We want to know at which pressure the density of MgHf2O5 (Cmcm) comes to 7.7 g/cm³, allowing a deviation of 0.1 g/cm³. Calculations with PBEsol in VASP 6.6.1 give the answer. You may choose only among 0, 2.5, 5 and 7.5 GPa, since no other settings can be run.

We start at 0 GPa. This gives 7.3 g/cm³. At this point the value is too low. It is known that pressure raises the density, so the search moves to 2.5 GPa. The result there is 7.4 g/cm³. Since the last step fell short of the target, we go on to 7.5 GPa. The result is 7.7 g/cm³. Since this is close enough to 7.7 g/cm³, the search is complete.